For Mg2Zn3O5 (Imm2), the share of Zn replaced by Cd giving a volume per atom of 13.7 Å³ (within 0.2 Å³) is determined by a series of PBEsol runs in Quantum ESPRESSO. No settings other than 0, 33.3, 66.7 and 100 % were considered in the runs.

At 66.7 %, the first run yields 13.4 Å³.

With the value too low and only one run available, the direction is unknown. A second run is therefore made at 100 %, giving 14.3 Å³.

No available setting gives a value within the tolerance. The target of 13.7 Å³ lies between the results for 66.7 % and 100 %, which are neighbours. Of these, 66.7 % is closer, at 13.4 Å³, and a linear estimate places the target at about 78 %.